One candidate at a time, the effective electron mass of 13 crystals that contain antimony is calculated with PBE in VASP until one lies within 0.03 mₑ of 0.54 mₑ.

Earlier calculations give the band gap of each candidate, as listed below.

\begin{tabular}{lrr}
\hline
candidate & structure & band gap (eV) \\
\hline
SiSb2O7 & P6\_3/m & 1.8 \\
K2BiSbO6 & R3 & 1.5 \\
Al2GaSbAs2 & Cm & 0.7 \\
SrMg2Sb2 & P-3m1 & 1.0 \\
Na2NbSbO6 & Fm-3m & 2.5 \\
Al2Ga3Sb5 & C2 & 0.3 \\
Cs2BiSbO4 & C2 & 2.3 \\
TiCdSbN & P3m1 & 0.4 \\
KSbS2 & C2/c & 1.6 \\
Nb2VSbO10 & Pm & 0.8 \\
Al7Sb5As2 & R3m & 0.3 \\
TaSbO5 & I4mm & 1.7 \\
AlGa7SbP7 & Cm & 0.3 \\
\hline
\end{tabular}

Earlier results for crystals that contain antimony show that those with a larger band gap mostly have a larger effective electron mass, and this guides the choice.

The search opens with TaSbO5, which gives 0.90 mₑ.

The value lies above the target, so the search turns to a smaller band gap and takes SrMg2Sb2, at 1.0 eV. This gives 0.30 mₑ.

According to a straight line through the last two points, a band gap of about 1.3 eV should meet the target. The closest remaining choice, K2BiSbO6 at 1.5 eV, gives 0.52 mₑ.

With this result, the crystal sought has been found.